Which of 15 crystals that contain oxygen has a band gap of 2.87 eV, within 0.20 eV? We calculate the band gap one candidate at a time with BEEF-vdW in VASP. Earlier calculations give the mean nearest-neighbour distance of each candidate:

| candidate | mean nearest-neighbour distance (Å) |
|---|---|
| BaSrO4 (Cmmm) | 1.9168 |
| ZrHfO4 (Pc) | 2.0858 |
| SiGeO4 (I4_1md) | 1.7984 |
| TiNiO3 (R-3) | 1.9194 |
| As2SeO2 (I4/mmm) | 2.3279 |
| MgO (R3m) | 1.9966 |
| HfO2 (Pca2_1) | 2.0638 |
| TiZn2GeO6 (R3) | 1.9176 |
| SrNi2O3 (Cmmm) | 2.0190 |
| ZnGeO3 (R3c) | 1.9232 |
| Y3GaO (Pm-3m) | 2.5532 |
| Ga4CN2O (I-42m) | 1.9791 |
| P2SeO2 (I4/mmm) | 2.2198 |
| Bi2SeO2 (I4/mmm) | 2.5525 |
| Ti2O (CdI2 type) | 2.1593 |

Among crystals that contain oxygen, previous calculations indicate that those with a larger mean nearest-neighbour distance tend to have a smaller band gap. The search uses this trend.

For Ga4CN2O, the first candidate, the band gap comes out as 1.42 eV. The value is too low. Next comes SiGeO4, with a smaller mean nearest-neighbour distance of 1.7984 Å, giving 2.76 eV. This is the crystal sought, and the search ends after two runs.